Search over biaxial strain in the (0001) plane for a given band gap of ZnS (P6_3mc)

For ZnS (P6_3mc), the biaxial strain in the (0001) plane is varied until the band gap is within 0.002 eV of 2.431 eV. The runs use RPBE in Quantum ESPRESSO. The calculations use geometries relaxed earlier with PBEsol. Only the following settings can be computed: -0.8, 0, +0.8 and +1.6 %.

A first run at −0.8 % yields 2.437 eV.

The first run used the setting at one end of the range. Its value was too high. Only settings on one side are left, so 0 % is next. It gives 2.427 eV. The search ends without a setting inside the tolerance. Of the two neighbours −0.8 % and 0 %, which bracket 2.431 eV, the closer result comes from 0 %, with 2.427 eV. Interpolating linearly between them gives about −0.32 %.